Sifting through films with (110) faces in pursuit of a given surface energy

The task is to find, among 12 films with (110) faces, one with a surface energy of 1.78 J/m², give or take 0.08 J/m². Candidates are calculated one by one with PBEsol in SIESTA.

The mean nearest-neighbour distance of every candidate is known from earlier calculations and is listed here.

| candidate | crystal structure | film | mean nearest-neighbour distance (Å) |
|---|---|---|---|
| TiNbCu2(110) | P4mm | 8.8 Å | 2.54 |
| ScAg(110) | CsCl type | 7.2 Å | 2.86 |
| AlCoCu(110) | half-Heusler | 3.9 Å | 2.38 |
| TiVCN(110) | P4/mmm | 8.3 Å | 2.00 |
| Ti2ZnSi(110) | Pmmm | 6.8 Å | 2.67 |
| BaTe(110) | rock salt | 7.4 Å | 3.42 |
| V(110) | bcc | 6.4 Å | 2.51 |
| TlBr(110) | rock salt | 18.6 Å | 3.18 |
| LiIn(110) | CsCl type | 18.9 Å | 2.94 |
| RuO2(110) | I4_1/amd | 6.7 Å | 1.91 |
| GaAs(110) | zinc blende | 8.0 Å | 2.46 |
| AgSe(110) | zinc blende | 6.2 Å | 2.56 |

For films with (110) faces, past results indicate that the mean nearest-neighbour distance and the surface energy tend to move in opposite directions. A larger mean nearest-neighbour distance therefore points to a lower surface energy, which informs the next choice.

We start with TlBr(110), which gives 0.22 J/m². That is too low, so the next candidate should have a smaller mean nearest-neighbour distance: AlCoCu(110), with 2.38 Å. It gives 1.60 J/m². The last result is too low. Going to a smaller mean nearest-neighbour distance means TiVCN(110), with 2.00 Å, and its result is 1.65 J/m². To bring the value up, the next choice has a smaller mean nearest-neighbour distance: RuO2(110), at 1.91 Å, giving 1.77 J/m². With that result, the search has found its crystal, after four runs.